At which pressure does the lattice parameter c of NiAs (NiAs type) reach 4.847 Å, within 0.009 Å? Calculations with PET-MAD-S 1.6 in UPET answer this. At settings other than 0, 5, 10 and 15 GPa, no runs can be done.

With 0 GPa as the starting point, the value is 4.972 Å. So far the result is too high. Because pressure usually shortens the lattice parameters, the search turns to 5 GPa. The run there gives 4.912 Å.

From the last two results, a straight line suggests roughly 10.4 GPa. The nearest choice is 10 GPa, which gives 4.862 Å. Since the last step fell short, the next run goes further, to 15 GPa, and gives 4.819 Å. Between 10 GPa and 15 GPa lies the target, 4.847 Å, but neither of these neighbouring settings comes within the tolerance. 10 GPa gives the closest result, 4.862 Å. Interpolating linearly between the two results gives an estimate of about 11.7 GPa.